### Finding the biaxial strain in the (0001) plane that gives Se (P3_121) a chosen minimum direct gap

The question here is at which biaxial strain in the (0001) plane the minimum direct gap of Se (P3_121) reaches 0.511 eV, within 0.030 eV. I answered it with PBE+D3(BJ) calculations in the unnamed plane-wave code. Results can be computed for -3, -1.5, 0, +1.5 and +3 %, but not for any other setting.

The first calculation is at -3 %. The result is 0.207 eV. The first result, taken at the outermost setting, was under the target. The search can only move one way from there, so 0 % followed, giving 0.531 eV. This value is close enough to 0.511 eV. No further runs are needed.